This search asks which of 11 crystals that contain antimony reaches a longitudinal speed of sound of 3.1 km/s, within 0.1 km/s. The longitudinal speed of sound is computed for a single candidate at each step, with PET-OMat-S in UPET.

Below, each candidate is listed with its mean atomic mass, which we already know.

```
candidate,structure,mean atomic mass (u)
Ga2InSbAs2,Imm2,88
LiSbTe2,Imma,96
Al2GaIn2Sb5,Cm,96
Al2Ga3SbAs4,R3m,68
Ru3OsSb8,C2/m,122
Si3Sb4,P6_3/m,82
GaBSbAs,Pmm2,69
GaBSbP,I2_12_12_1,58
Mg3Sb2,P-3m1,63
CdSb2,Pna2_1,119
AlGa2Sb2P,P3m1,73
```

For crystals that contain antimony, earlier results suggest a simple guide: a higher mean atomic mass usually comes with a lower longitudinal speed of sound. For AlGa2Sb2P, the first candidate, we obtain 4.6 km/s. That is too high, so the next candidate should have a higher mean atomic mass: CdSb2, with 119 u. It gives 3.1 km/s. With this result within the tolerance, we have found our crystal after two runs in total.